The question here is at which biaxial strain in the (0001) plane the mean nearest-neighbour distance of Li2TaNbO6 (R-3) reaches 1.9969 Å, within 0.0030 Å. We answer it with PBEsol calculations in Quantum ESPRESSO. Runs can only be done at the following settings: -2, -1, 0, +1 and +2 %.

Starting at −2 %, we get 1.9462 Å.

So far the result is too low. The physics helps here: stretching a crystal usually moves its atoms apart. Following that, we go to 0 %, which gives 1.9816 Å.

A linear estimate from the last two runs gives about +0.9 %. The nearest setting we can use is +1 %, and it gives 1.9899 Å.

The last two runs, joined by a straight line, point to about +1.8 %. So we take +2 %, the closest available setting, which gives 1.9987 Å.

With that, the result is inside the tolerance and no further runs are needed.